Goal: find, among 10 films that contain scandium, a crystal whose electron affinity is within 0.1 eV of 4.1 eV. The electron affinity of each candidate is calculated separately with LDA in Quantum ESPRESSO. The candidates and their band gaps, as obtained in earlier calculations, are as follows.

```
candidate         crystal structure                    film  band gap (eV)
ScIn3Te4(100)                 I-42m                   8.3 Å            0.6
LaYSc2O6(010)                    Cm                   6.8 Å            2.7
YScAlN3(11-20)                 P3m1                   9.5 Å            0.9
Na2YScF8(11-20)                   –  8 Å, Sc at the surface            6.4
Sc2AlN3(001)                   Cmcm                   4.3 Å            1.0
ScInCu2O4(11-20)              P-3m1                   8.1 Å            0.5
ScInN2(100)                    C2/m                  20.4 Å            1.6
ScAlN2(110)                  P4/mmm                  10.7 Å            1.2
ScGaN2(11-20)                  R-3m                   7.7 Å            0.8
YSc2AlN4(11-20)                 R3m                   7.9 Å            0.6
```

Earlier results for films that contain scandium show that those with a larger band gap mostly have a smaller electron affinity. This guides the choice of candidates.

1. The first candidate is ScGaN2(11-20), with an electron affinity of 3.5 eV.
2. Since the value is below the target, the next candidate has a smaller band gap: ScInCu2O4(11-20) at 0.5 eV, giving 4.1 eV.

This value matches the target of 4.1 eV within the tolerance, so the search ends with this crystal.